Strain along [0001] under uniaxial stress as a control on the density of HfTiCN (R3m)

This section traces a search for the strain along [0001] under uniaxial stress at which the density of HfTiCN (R3m) equals 9.528 g/cm³, within 0.010 g/cm³, based on MACE-MPA-0 calculations performed in MACE. It should be kept in mind that the calculations were restricted to 0, +1.2, +2.4 and +3.6 %.

Starting at +2.4 %, the result is 9.379 g/cm³. The current value is too low, and the physics offers a clear guide here: stretching a crystal usually lowers its density. Following this, the search turns to +1.2 %, where the value is 9.451 g/cm³. Fitting a straight line to the last two results gives an estimate of about −0.1 %. The nearest available choice is 0 %, where the calculation returns 9.523 g/cm³. That result is close enough to the target, so no further runs are needed. In total the search took three runs.